Crystals that contain bromine: screening by density of states near the Fermi level

Target density of states near the Fermi level: 0.12 states/eV per atom, within 0.03 states/eV per atom. Candidates: 10 crystals that contain bromine. Calculated one by one, r2SCAN, GPAW. Crystal structures: relaxed with PBEsol first. The values here were calculated on those.

Known mean atomic mass for each candidate:

| candidate | structure | mean atomic mass (u) |
|---|---|---|
| Ni2BrN | P3m1 | 52.8 |
| Ga2SbBr | R-3m | 85.3 |
| KTiPBr | R3m | 49.5 |
| Au2BrCl | Amm2 | 127.3 |
| CsScBr2Cl | P4/mmm | 74.6 |
| Hg2AsBr | P3m1 | 139.0 |
| Co2BrN | P3m1 | 52.9 |
| Fe2AsBr | P-6m2 | 66.6 |
| Rb2SbBr6 | Fm-3m | 85.8 |
| Cu2AsBr | P3m1 | 70.5 |

For crystals that contain bromine, a higher mean atomic mass mostly goes with a lower density of states near the Fermi level. That is from earlier results. We use it to pick the next candidate.

First calculation, Rb2SbBr6: 0.32 states/eV per atom. Too high. Next comes Au2BrCl, whose mean atomic mass is higher at 127.3 u. Its result is 0.15 states/eV per atom. So this crystal meets the target of 0.12 states/eV per atom. Search finished after two runs.